**Tuning the in-plane stress of CrSe2 (P6_3/mmc) by biaxial strain in the (0001) plane**

At what biaxial strain in the (0001) plane does CrSe2 (P6_3/mmc) attain an in-plane stress of -2.4 GPa, to within 0.4 GPa? Calculations with r2SCAN+rVV10 in VASP 6.6.1 are used to answer this. Calculations are available only at the following settings: -2, -1, +1 and +2 %.

The initial setting is -2 %. This gives -4.6 GPa. So far the value is too low. It is known that more stretching needs more tensile stress. The search therefore moves to +1 %, and the result is 2.1 GPa.

A straight line through the last two results reaches the target at about -1.0 %. The nearest available setting, -1 %, gives -2.2 GPa. This agrees with the target of -2.4 GPa within the tolerance, and the search ends after three runs.

The table that follows lists each of the runs described above, ordered as they were performed.

```
strain (%)  in-plane stress (GPa)
-2                           -4.6
1                             2.1
-1                           -2.2
```